# Finding the share of Sn replaced by Bi that gives NaSn3 (Cu3Au type) the wanted density

Our goal here: a density of 8.56 g/cm³ for NaSn3 (Cu3Au type), within 0.10 g/cm³, by choosing the right share of Sn replaced by Bi. All runs are done with WC in SIESTA 5.4.2. Calculations are limited to this set: 0, 16.7, 66.7, 83.3 and 100 %.

At 66.7 %, our first calculation gives 8.03 g/cm³. The value is below the target, but from a single run we cannot tell the direction. A second run at 83.3 % gives 8.51 g/cm³. This is within the tolerance of the target, so the search stops here.